For Zr3HfO8 (P-42m), we search for the share of Zr replaced by Sn that yields a band gap of 1.519 eV, allowing a deviation of 0.100 eV. Each trial is a calculation with LDA in ABINIT. The structures used here were not relaxed with the same method but had been relaxed beforehand with PBE. Runs can be made at 0, 33.3, 66.7 and 100 %, but not at values in between or beyond these.

We begin at 33.3 %, where the calculation yields 3.681 eV. The value so far lies above the target. Since one run cannot show the direction to go, we try 66.7 % next and obtain 2.681 eV.

That step was in the right direction but too small, and a run further along at 100 % yields 1.475 eV. That is within the tolerance around the target of 1.519 eV, which brings the search to an end. By interpolating between the results, we estimate that 1.519 eV exactly would correspond to about 98.8 %.